We want the share of Sr replaced by Ca at which Sr3PbO (Pm-3m) has a formation energy of -1.5678 eV/atom, to within 0.0050 eV/atom, and we find it with PBEsol calculations in GPAW 26.7.0. Only 0, 33.3, 66.7 and 100 % are available as settings for the runs.

The search opens at 100 %, with a result of -1.6277 eV/atom. The opening run sat at one end of the range of settings, and its value was too low. With only one direction left to explore, we move to 33.3 %, which produces -1.5373 eV/atom.

A linear estimate from the last two runs points to about 56 %. The nearest setting we can use is 66.7 %, and it gives -1.5703 eV/atom. That is close enough, and the search ends.